Which of 10 crystals of space group R-3m that contain fluorine has a shear modulus of 5 GPa, within 1 GPa? The shear modulus is calculated for one candidate at a time with PBE in VASP. The following values of formation energy come from earlier calculations on the candidates.

```
candidate  formation energy (eV/atom)
Cs2IF                          −2.083
LiSbF4                         −2.381
CsNaF2                         −2.569
CdSnF4                         −2.191
KYF4                           −3.713
AgHF2                          −1.307
NaBiF4                         −2.529
NaSbF4                         −2.427
NaInF4                         −2.584
Cs2ClF                         −2.296
```

The choice of candidates is guided by a trend seen in earlier results for crystals of space group R-3m that contain fluorine: where the formation energy is higher, the shear modulus is mostly lower.

1. We start with KYF4. Its shear modulus comes out as 26 GPa.
2. Because the last result exceeds the target, CdSnF4 is taken next for its higher formation energy of −2.191 eV/atom. Its result is 20 GPa.
3. The value is too high, so the search turns to a higher formation energy: AgHF2, at −1.307 eV/atom, gives 5 GPa.

This value satisfies the tolerance, and the search among the crystals stops with this one.